Question for this entry: at which pressure does the lattice parameter a of InAgAu2Sn (P3m1) come to 4.649 Å (within 0.005 Å)? I answer it with SevenNet-0 runs in SevenNet 0.13.0. For this, I am restricted to runs at 0, 2, 4 and 6 GPa.

At 6 GPa the result is 4.590 Å. The current value is too low, and pressure usually shortens the lattice parameters. That points me to 2 GPa, which came out at 4.649 Å. This is within tolerance, so the search ends after two runs.